### Determination of the strain along [110] under uniaxial stress that yields a target volume per atom in GaAlN2 (P4/mmm)

For GaAlN2 (P4/mmm), the strain along [110] under uniaxial stress is sought at which the volume per atom comes to 8.80 Å³, with a tolerance of 0.01 Å³. The runs are revPBE+D3(BJ) calculations performed in CP2K. The available runs are restricted to -1.5, -0.75, 0, +0.75 and +1.5 %, and no intermediate settings can be computed.

The search begins at -1.5 %, where the value is 8.71 Å³. The current value is too low. It is known that stretching a crystal usually gives it more volume. The search therefore moves to 0 %, which yields 8.77 Å³. A straight line through the last two runs reaches the target at about +0.75 %. The nearest available setting, +0.75 %, gives 8.80 Å³. The target, 8.80 Å³, is thus reached within the tolerance after three runs.